The minimum optical phonon frequency of crystals of space group P4/mmm that contain molybdenum: selecting a candidate with a desired value

To find a crystal with a minimum optical phonon frequency of 126.65 cm⁻¹, within 4.00 cm⁻¹, among 13 crystals of space group P4/mmm that contain molybdenum, the candidates are calculated successively with EAM in LAMMPS.

Each candidate is listed below with its mean atomic mass, which does not need to be calculated.

```
candidate,mean atomic mass (u)
Ta3Mo,159.70
TaMo2,124.28
Ta5CoMo4,134.75
TiTaMo6,100.56
Ta5W4Mo,173.61
Ta3WMo2,153.10
TiMo3,83.93
TaW2Mo,161.15
Co6WMo,79.17
TiFe2Mo,63.88
PtMo,145.52
Ta4WMo5,138.74
FePt2Mo,135.49
```

Among crystals of space group P4/mmm that contain molybdenum, a higher mean atomic mass has in earlier results mostly gone together with a lower minimum optical phonon frequency. The search draws on this tendency.

The search begins with Ta5W4Mo, whose minimum optical phonon frequency is calculated to be 50.23 cm⁻¹. This result is too low, so a crystal with a lower mean atomic mass is taken next: TiTaMo6, with a mean atomic mass of 100.56 u. It gives 128.76 cm⁻¹. Accordingly, this is the crystal that was looked for, and no further candidates need be examined.